Which of 10 films with (001) faces that contain nickel has a surface energy of 2.81 J/m², to within 0.07 J/m²? The surface energy is obtained candidate by candidate from PET-OMAD-S calculations in UPET 0.3.1.

Earlier calculations give the mean nearest-neighbour distance of each candidate, as listed in the following table.

```
candidate     crystal structure    film  mean nearest-neighbour distance (Å)
LiNiO2(001)            I4_1/amd   8.3 Å                               1.9014
Ni3Se4(001)                C2/m   5.3 Å                               2.2152
NiB(001)                   Cmcm   8.9 Å                               1.9272
VNi2(001)                  Immm  11.3 Å                               2.4613
NiO(001)              rock salt  12.3 Å                               1.9688
NiSi(001)                  Pmmn  18.7 Å                               2.3377
CoNiSi2(001)               P2_1   8.8 Å                               2.2940
FeNiSi2(001)               P2_1   4.5 Å                               2.2691
Al4Ni3(001)                C2/m   9.1 Å                               2.3641
NiGe(001)                  Pnma  11.5 Å                               2.3329
```

Earlier results for films with (001) faces that contain nickel show that those with a larger mean nearest-neighbour distance mostly have a higher surface energy. This trend guides the choice of candidates.

NiGe(001) is taken first and gives 1.48 J/m².

A result below the target calls for a crystal with a larger mean nearest-neighbour distance. The next candidate, VNi2(001) (2.4613 Å), gives 2.76 J/m².

The result matches the target of 2.81 J/m² within the tolerance, so this is the crystal that was looked for.